Here the task was to find, among 13 crystals of four elements, a crystal with a mean nearest-neighbour distance of 1.957 Å (tolerance 0.030 Å). We worked through them one by one with PBEsol calculations in VASP 6.6.1. The table below gave the mean atomic mass of each candidate, known before the search started.

```
candidate,structure,mean atomic mass (u)
Ti3W2MoSi3,I4mm,76.8
Ta3WMoC5,Imm2,88.3
Fe2SnPbO6,R3,53.4
ScVInC,P-6m2,55.7
ZrHfMo2N4,Cm,64.7
MnCoBi2O6,P4mm,62.8
Mg3ZnSi2O8,Pmc2_1,23.0
Cd6TeSe4S,Cm,95.8
V2W2CN3,Pmm2,65.4
HfTi2VO8,P-4m2,37.8
LiMnPO4,P-42_1m,22.4
Zn3CdTeS3,R3m,66.5
Al5GaAg6O12,P-31m,43.5
```

Among crystals of four elements, earlier results showed a higher mean atomic mass mostly going with a larger mean nearest-neighbour distance, and that guided which candidate we picked.

The first candidate was V2W2CN3, and its mean nearest-neighbour distance came out as 2.107 Å. With the result above the target, we chose Fe2SnPbO6, which had a lower mean atomic mass at 53.4 u, and got 2.006 Å. From the last two results, a straight line gave about 47.6 u as the mean atomic mass to aim for. Among the remaining crystals Al5GaAg6O12 was closest, at 43.5 u, and it gave 1.965 Å. That matched the target of 1.957 Å, and the search ended after three runs.